The goal is the biaxial strain in the (0001) plane that brings the volume per atom of GaN (wurtzite) to 11.226 Å³, within 0.030 Å³. We calculate with PBEsol in VASP 6.6.1. For this question, the data set offers runs at -1.5, -0.75, 0, +0.75 and +1.5 % and nowhere else.

At +1.5 %, the first calculation yields 11.620 Å³. So far the result is too high. Because stretching a crystal usually gives it more volume, the next run uses +0.75 % and obtains 11.489 Å³.

Drawing a straight line through the last two results, we expect the target at about -0.76 %. The run at -0.75 %, the nearest option, yields 11.230 Å³. The target, 11.226 Å³, is reached within the tolerance, and the search stops.